Biaxial strain in the (001) plane required for a target mean nearest-neighbour distance of ZnHg2Pd (Pmm2)

At which biaxial strain in the (001) plane does the mean nearest-neighbour distance of ZnHg2Pd (Pmm2) reach 2.778 Å, within 0.003 Å? Calculations with PBEsol in GPAW 26.7.0 answer this. Runs can be performed at -3, -1.5, 0, +1.5 and +3 % and at no other setting.

First run: 0 %, with 2.771 Å. So far the value is too low, and stretching a crystal usually moves its atoms apart. This points to +3 %, which gives 2.789 Å. A straight line through the last two runs reaches the target at about +1.2 %. The nearest available setting, +1.5 %, gives 2.779 Å. The target 2.778 Å is met within the tolerance, which ends the search after three runs.